Our candidates are 10 crystals of space group Cmmm. The goal is a net spin moment per atom of 0.8 μB, within 0.1 μB. Each calculation uses PBEsol in VASP and covers one crystal.

Earlier calculations give the mean nearest-neighbour distance of each candidate. Here they are.

| candidate | mean nearest-neighbour distance (Å) |
|---|---|
| FeCo | 2.410 |
| TaMnSe2O2 | 2.185 |
| Mn6AlGa | 2.535 |
| Al3Fe5 | 2.418 |
| Hf2TiNbO8 | 2.013 |
| UWB4 | 1.982 |
| Sr4TiRuO8 | 2.097 |
| NbCrS4 | 2.326 |
| MnAu5 | 2.822 |
| Sc3AlFe2O9 | 1.902 |

Among crystals of space group Cmmm, a larger mean nearest-neighbour distance mostly goes with a larger net spin moment per atom, according to earlier results. That helps us pick the next candidate. First candidate: TaMnSe2O2. Its net spin moment per atom is 0.0 μB. The result is too low. We move to a larger mean nearest-neighbour distance and take Mn6AlGa (2.535 Å). It gives 0.4 μB. We are below the target. So we look for a larger mean nearest-neighbour distance. MnAu5, at 2.822 Å, gives 0.7 μB. This is the crystal we were looking for.